We seek, among 17 crystals of four elements, one with a minimum direct gap of 2.311 eV (tolerance 0.100 eV). Candidates are calculated one by one with HSE06 in the unnamed code. The following table lists the mean nearest-neighbour distance for each candidate, taken from earlier calculations.

| candidate | structure | mean nearest-neighbour distance (Å) |
|---|---|---|
| Al2Ga3SbP4 | R3m | 2.3889 |
| LiAgB2Se4 | I-4 | 2.2069 |
| Ca2ScBiO6 | R-3 | 2.1248 |
| Be2GeSnAs4 | I-4 | 2.3242 |
| CdCu2SiS4 | Pmn2_1 | 2.2345 |
| Sr2ZnAsP | Cmc2_1 | 2.7316 |
| ZnInCuSe3 | Cm | 2.4674 |
| Mg2Zn3TeSe4 | R3m | 2.5149 |
| TaNbGa2O8 | P2 | 1.9198 |
| SrAlGaSe4 | P4/nbm | 2.5264 |
| Zr2TiSiO8 | Cmm2 | 1.8901 |
| ScGa2InS6 | Imm2 | 2.4004 |
| Y2TaN3O | Immm | 2.0572 |
| Zn2GaNO2 | Cmc2_1 | 1.9215 |
| InBi2BrO4 | P4/mmm | 2.3813 |
| GaInHgTe4 | I-4 | 2.6962 |
| In2CdSiO6 | R-3 | 1.9101 |

Earlier results for crystals of four elements show that those with a larger mean nearest-neighbour distance mostly have a smaller minimum direct gap. This guides the choice. We begin with GaInHgTe4, which gives 1.403 eV. Since the value falls short of the target, we choose a smaller mean nearest-neighbour distance: Mg2Zn3TeSe4 (2.5149 Å), which gives 1.526 eV. Too low. We therefore take Be2GeSnAs4, whose mean nearest-neighbour distance is smaller (2.3242 Å), and obtain 1.604 eV. Below target, so the next candidate has a smaller mean nearest-neighbour distance. This is Ca2ScBiO6, at 2.1248 Å, giving 4.275 eV. A linear estimate from the last two results gives a mean nearest-neighbour distance of roughly 2.2714 Å. The closest remaining candidate is CdCu2SiS4, at 2.2345 Å, which gives 2.340 eV. That matches the target within the tolerance, and the search is complete after five runs.